The task here is to find the biaxial strain in the (0001) plane at which the band gap of Cs2O (R-3m) comes to 0.982 eV, within 0.004 eV. We answer it by calculation with PBEsol in VASP. We are restricted to the settings -2.25, -1.5, -0.75 and 0 %, since these are the only ones for which calculations can be run.

Starting at −2.25 %, we find 1.011 eV. A value that is too high at the very edge of the range leaves only one side to search. Of the settings on that side, −0.75 % comes next. It gives 0.965 eV. Drawing a straight line through the last two results, we expect the target at about −1.30 %. The closest setting we can use is −1.5 %. It gives 0.981 eV. With this result inside the tolerance, the search is complete. It took three runs.

The following table summarizes the runs just described, listed in the order in which they were made.

```json
[
  {"strain (%)": -2.25, "band gap (eV)": 1.011},
  {"strain (%)": -0.75, "band gap (eV)": 0.965},
  {"strain (%)": -1.5, "band gap (eV)": 0.981}
]
```